Question: which of 14 crystals of space group Cm that contain oxygen reaches a density of 3.89 g/cm³, within 0.08 g/cm³? I answer it one calculation at a time, with MACE-MPA-0+D3(BJ) in MACE. The mean atomic mass is known in advance for all candidates:

```
candidate      mean atomic mass (u)
HfIn2SiO7                      49.8
La4C4S3O                       59.7
Li4Sn2SO5                      31.4
Sb4TeSe4O                      94.7
GdAlGa2O6                      42.0
Mg2ZrHfTi2O10                  35.9
Mg3CdO4                        31.2
In2SiGeO7                      40.2
ZrTi3O8                        30.2
Li4Nb4SO7                      34.0
AlGa3O6                        33.2
Li4Nb4S7O                      40.0
Zr3Hf3SN6O2                    63.8
HfIn4Si2GeO14                  45.0
```

For crystals of space group Cm that contain oxygen, I know from earlier results that the density is mostly higher when the mean atomic mass is higher. I pick candidates accordingly.

The first calculation, for Li4Nb4SO7, gives 5.35 g/cm³. That is above the target. Next is ZrTi3O8, with a lower mean atomic mass of 30.2 u. Result: 3.90 g/cm³. That matches 3.89 g/cm³, so the search ends here.